Which of these 11 point defects in crystals that contain gold has a defect formation energy of 1.261 eV, to within 0.100 eV? To find out, we calculate the defect formation energy for one candidate at a time, using PBEsol in GPAW 26.7.0.

Here are the candidates together with their outward shifts of the neighbours, taken from earlier calculations.

```
candidate   crystal structure                                                                      defect  mean outward shift of neighbours (Å)
GaInAu           half-Heusler                                         Ga-on-In antisite, cell of 24 atoms                                 -0.10
Ca2AuAs                  Immm  Au-on-Ca antisite, −3% biaxial strain in the (110) plane, cell of 32 atoms                                 -0.07
Li4Au2SiSn                R3m                                                Sn vacancy, cell of 31 atoms                                 -0.14
LuInAu2               Heusler                                                Lu vacancy, cell of 31 atoms                                 -0.33
CdAu                     R-3m                                         Cd-on-Au antisite, cell of 32 atoms                                  0.01
MnAuSn           half-Heusler                                                Au vacancy, cell of 23 atoms                                 -0.18
AgAuTe4                  P2/c                                         Ag-on-Au antisite, cell of 24 atoms                                  0.03
YAuSn            half-Heusler                                                Au vacancy, cell of 23 atoms                                 -0.11
CoAu3              Cu3Au type                                                Co vacancy, cell of 31 atoms                                 -0.01
Ba2AuPtAs2              P-6m2                                                Au vacancy, cell of 23 atoms                                 -0.03
Na3AuS2                  R-3c                                                 S vacancy, cell of 23 atoms                                 -2.00
```

When we choose among the candidates, a pattern from earlier results helps. In point defects in crystals that contain gold, those with a larger outward shift of the neighbours mostly have a lower defect formation energy.

To begin, we calculate the Au-on-Ca antisite in Ca2AuAs and obtain a defect formation energy of 2.141 eV. Since the value exceeds the target, the next candidate should have a larger outward shift of the neighbours. The calculation for the Ag-on-Au antisite in AgAuTe4, whose outward shift of the neighbours is 0.03 Å, gives 0.318 eV. Too low, so next comes the Au vacancy in Ba2AuPtAs2 with a smaller outward shift of the neighbours of -0.03 Å, giving 1.256 eV. This lies close enough to 1.261 eV, so the search ends with this crystal after three runs.